Which of the crystals of space group Immm has the wanted density

Goal: among 12 crystals of space group Immm, find one whose density is 6.854 g/cm³ within 0.200 g/cm³. Calculations use PET-OMAD-S in UPET 0.3.1, one crystal at a time.

For all candidates, the mean atomic mass is known in advance:

\begin{tabular}{lr}
\hline
candidate & mean atomic mass (u) \\
\hline
Hf2Ti3N5 & 57.1 \\
Sc2HfN3 & 51.7 \\
Hf3SiO8 & 57.6 \\
Hf2TiN3 & 74.5 \\
La3Mo2N3O4 & 59.6 \\
NbAl2C3 & 30.5 \\
YGa4N5 & 43.8 \\
ZrHf2TiO8 & 52.0 \\
TiGe3O8 & 32.8 \\
Zr2NbC3 & 51.9 \\
AgAu4 & 179.2 \\
ZrV4N5 & 36.5 \\
\hline
\end{tabular}

Earlier results show a trend for crystals of space group Immm. A higher mean atomic mass usually comes with a higher density. We choose candidates with this in mind. For TiGe3O8, the first candidate, the density is 5.638 g/cm³. Since the result is too low, the next candidate has a higher mean atomic mass: YGa4N5, at 43.8 u, giving 6.909 g/cm³. That is the crystal we were after. The search ends.